**Screening crystals that contain calcium by effective hole mass**

Of 11 crystals that contain calcium, I want the one whose effective hole mass is 0.98 mₑ, within 0.05 mₑ. Calculations with PBEsol in VASP are done for one candidate at a time.

The following table shows the band gap of the candidates, as obtained in earlier calculations.

| candidate | structure | band gap (eV) |
|---|---|---|
| CaPCN | R3m | 1.4 |
| CaMg2AsP | P3m1 | 1.2 |
| CaH12Cl2O6 | P321 | 5.1 |
| CaMg2CdO4 | Cm | 1.8 |
| SrCa2As2 | P-3m1 | 1.4 |
| NaCaYCu2S4 | P-42m | 1.2 |
| SrCa2P2 | P-3m1 | 1.5 |
| SrCa2N2 | P-3m1 | 1.6 |
| CaTi2SnO6 | Pmm2 | 1.7 |
| CaBr2 | rutile | 4.4 |
| SrCaO2 | P-3m1 | 3.2 |

For crystals that contain calcium, those whose band gap is larger have mostly had an effective hole mass that is larger as well, according to earlier results. That guides which candidate comes next. I start with CaH12Cl2O6, which gives 1.72 mₑ. Above target. The next choice is SrCaO2, with a smaller band gap of 3.2 eV, giving 1.01 mₑ. With this, the crystal that meets the target of 0.98 mₑ is found, and the search ends.